Search over pressure for a target density of BaLa2TiO6 (R32)

The aim was to find the pressure that brings the density of BaLa2TiO6 (R32) to 5.9 g/cm³, within 0.1 g/cm³. I calculated it with PET-MAD-S 1.6+D3(BJ) in UPET. I can only run the calculation at the following settings: 0, 2, 4 and 8 GPa.

The first run, at 0 GPa, gives 5.3 g/cm³.

So far the value is too low. Since pressure raises the density, I moved to 2 GPa, which gives 5.4 g/cm³.

The change went the right way but fell short. Going further, to 8 GPa, gives 5.8 g/cm³.

That result lies close enough to the target of 5.9 g/cm³, and the search stops after three runs.